Calculations with vdW-DF-cx in SIESTA 5.4.2 determine at which strain along [100] under uniaxial stress the band gap of KLaSn2O6 (P4/mmm) comes to 0.777 eV within 0.010 eV. The available settings are limited to -2.4, -1.2, 0, +1.2 and +2.4 %.

The first run, at 0 %, gives 0.866 eV. The result lies above the target, so we probe −1.2 % to see which way the value moves. This run gives 0.931 eV.

From a straight line through the two most recent runs, the target lies at roughly +1.6 %. At +1.2 %, the closest available setting, we find 0.783 eV. The search therefore ends after three runs, since the result falls within the tolerance.

We summarize all of these runs in the table below, listed in the order in which they ran.

| strain (%) | band gap (eV) |
|---|---|
| 0 | 0.866 |
| −1.2 | 0.931 |
| 1.2 | 0.783 |